The question here is which share of S replaced by Se gives Rb4MoS4 (P-43m) a maximum atomic spin moment of 1.68 μB, within 0.01 μB. I calculated it with PBE in CP2K 2026.2. Runs are possible at 0, 25, 50, 75 and 100 % and at no other settings.

Starting at 0 %, I get 1.59 μB.

The next run uses 50 % and gives 1.63 μB. I chose it because the first run, made at the extreme setting, gave a result that was too low, so only settings on one side were left.

Not far enough yet, so the next run is further along at 75 %, which gives 1.66 μB.

From a linear estimate over the last two runs, the target should be near 92 %. The nearest setting I can use is 100 %: 1.68 μB.

That is close enough to 1.68 μB, so I ended the search here.